To find the biaxial strain in the (001) plane at which ZrHf2TiSi4 (Pm) has a density of 7.47 g/cm³ (within 0.02 g/cm³), I ran a series of PBEsol calculations in VASP. The available settings are limited to 0, +1.5, +3 and +4.5 %, so the answer has to be taken from among these.

At 0 %, the calculation gives 7.73 g/cm³.

Because stretching a crystal usually lowers its density, and the current value is too high, the appropriate next step is +3 %. The run there gives 7.46 g/cm³.

This meets the target within the tolerance. The search is complete after two runs.